ZnTe (zinc blende): Poisson's ratio as controlled by pressure

The aim is to find the pressure at which ZnTe (zinc blende) has a Poisson's ratio of 0.336 (tolerance 0.002). Calculations were run with PBEsol in Quantum ESPRESSO 7.5. The available settings are limited to 0, 1, 2, 3 and 4 GPa.

Run 1 is at 0 GPa and gives 0.299.
An undershoot at the very first run, which used the outermost setting, leaves a single direction open. Moving one step in that direction, to 1 GPa, gives 0.312.
On a straight-line estimate the target falls at about 2.8 GPa, so the next run is at the nearest setting, 3 GPa. It gives 0.335.
The value is accepted, being within the tolerance, and the search ends.